## Which biaxial strain in the (001) plane gives Ti3PtSi4 (Pm) the wanted density

The question here is which biaxial strain in the (001) plane brings the density of Ti3PtSi4 (Pm) to 6.51 g/cm³, within 0.01 g/cm³. I ran PBEsol in VASP to find it. The available runs cover -1, 0, +1 and +2 % and nothing in between.

The run at 0 % comes out at 6.47 g/cm³.

At this point the value was too low, and it is known that stretching a crystal usually lowers its density. Following that, I tried -1 %, which gave 6.51 g/cm³.

This result meets the target within the tolerance, and two runs were enough.